**TiO2 (I4_1/amd): thickness of a film with (001) faces required for a target band gap**

At what thickness of a film with (001) faces does the band gap of TiO2 (I4_1/amd) come to 1.44 eV, within 0.02 eV? This is settled by calculations with vdW-DF-C09 in SIESTA. All structures used here had previously been relaxed with PBEsol. No settings other than 4.8, 7.2, 9.6 and 12 Å were accessible to the calculations.

At 4.8 Å, the first run yields 1.82 eV.

The value from the first run, made at an extreme setting, exceeds the target. With the search thus confined to one side, 9.6 Å follows and gives 1.44 eV. This lies within the tolerance, and the search ends after two runs.